To identify, among 10 crystals of space group R3, a crystal with a formation energy of −0.515 eV/atom to within 0.050 eV/atom, PBEsol calculations in VASP 6.6.1 are carried out for one candidate after another. For each candidate, the mean atomic mass is available beforehand, as shown below.

```
candidate	mean atomic mass (u)
TiPbBi2O6	76.9
InCo3O6	38.8
Ga5InSb6	99.5
AlCuSn2O6	42.4
NiCu2WO6	46.6
Y2AlN3	41.1
GaInSn2O6	51.8
Li2WSnSe6	79.0
YTiAl2O6	28.7
Cr2FeCoO6	31.5
```

In earlier results for crystals of space group R3, the mean atomic masses and formation energies have mostly risen together, a higher mean atomic mass usually meaning a higher formation energy. The selection follows this pattern.

1. We begin with NiCu2WO6, which gives −1.173 eV/atom.
2. The value lies below the target, and TiPbBi2O6, whose mean atomic mass of 76.9 u is higher, is tried next. The result is −1.770 eV/atom.
3. Contrary to the rule of thumb, TiPbBi2O6 has moved away from the target, and so the mean atomic mass cannot be the only factor. We carry on with the remaining candidates. Being too low, the result points towards a higher mean atomic mass. The choice falls on Ga5InSb6 (99.5 u), which gives −0.095 eV/atom.
4. The value lies above the target, and Li2WSnSe6, whose mean atomic mass of 79.0 u is lower, is tried next. The result is −0.496 eV/atom.

This is the crystal that was sought, and the search ends after four runs.